# A screen of films that contain bismuth for a target electron affinity

The search covers 8 films that contain bismuth. Its aim is an electron affinity of 3.759 eV, within 0.020 eV. Each step is one calculation with PW91 in GPAW. Relaxation of the structures was done separately, with PBE. The band gap of every candidate is known from earlier calculations. It is listed below.

| candidate | crystal structure | film | band gap (eV) |
|---|---|---|---|
| AgBiS2(11-20) | R-3m | 4.0 Å | 1.38 |
| AlBiO3(100) | C2/m | 11.8 Å | 2.48 |
| InBi(110) | – | 10 Å, Bi at the surface | 0.19 |
| SrAuBi(11-20) | P6_3/mmc | 9.8 Å | 0.35 |
| Cd2Si2BiAs3(11-20) | – | 8 Å, Bi at the surface | 0.23 |
| In2BiAs(110) | – | 10 Å, As at the surface | 0.19 |
| Al4Ga6Bi5Sb5(11-20) | – | 9 Å, Bi at the surface | 0.60 |
| In2BiSb(11-20) | R3m | 9.5 Å | 0.46 |

This search draws on earlier results for films that contain bismuth. In those, the electron affinity was mostly smaller when the band gap was larger. The next candidate is chosen accordingly.

The first candidate is InBi(110). Its electron affinity comes out as 4.039 eV.

This is above the target. The next candidate should have a larger band gap. The choice is Al4Ga6Bi5Sb5(11-20) (0.60 eV), which gives 3.510 eV.

The last two results, joined by a straight line, suggest a band gap of about 0.41 eV. Among those left, In2BiSb(11-20) (0.46 eV) is closest, and it gives 3.764 eV.

With this result the search is complete after three runs. This crystal is the answer.